## Strain along [0001] under uniaxial stress required for a given transverse strain of InSb (wurtzite)

The strain along [0001] under uniaxial stress is sought at which InSb (wurtzite) has a transverse strain of 0.442 %, with a tolerance of 0.070 %. Calculations with MS-PBEl in VASP decide the question. Only the settings -2.4, -1.2, +1.2 and +2.4 % can be computed.

The search begins at +1.2 %, where the value obtained is -0.235 %.

Present result: too low. Relevant relation: a crystal that is stretched in one direction usually shrinks across it. Next setting: -1.2 %. Result at -1.2 %: 0.297 %.

From the last two runs a linear estimate gives about -1.9 %, so the next run is at -2.4 %, the nearest setting to it. It returns 0.623 %.

Between the neighbouring settings -2.4 % and -1.2 % the result passes 0.442 %, yet both results lie outside the tolerance. The best available setting is -1.2 %, giving 0.297 %. A linear estimate puts the target at roughly -1.7 %.